Target for TiTaNbC3 (P-3m1): a lattice parameter a of 3.144 Å, within 0.001 Å. I change the pressure and calculate each setting with SevenNet-0 in SevenNet. For this, I am restricted to runs at 0, 2, 4 and 8 GPa.

At 2 GPa the result is 3.137 Å. The current value is too low, and pressure usually shortens the lattice parameters. That points me to 0 GPa, which came out at 3.144 Å. Close enough to 3.144 Å. Search done.